The strain normal to the plane of BaSrO4 (Cmmm) was calculated with the unnamed plane-wave code at the r2SCAN+D4 level for several values of the biaxial strain in the (100) plane, until a value of −0.49 % was reached within 0.05 %. The available settings are restricted to -1, -0.5, +0.5 and +1 %.

At +0.5 %, a value of −0.26 % was obtained.

The value obtained so far was too high. Since a crystal that is stretched in a plane usually gets thinner across it, the search moved to +1 %, which gave −0.52 %.

This is within the tolerance, and the search was therefore ended.

Exactly −0.49 % would be reached at approximately +0.942 %, as estimated by interpolation between the runs.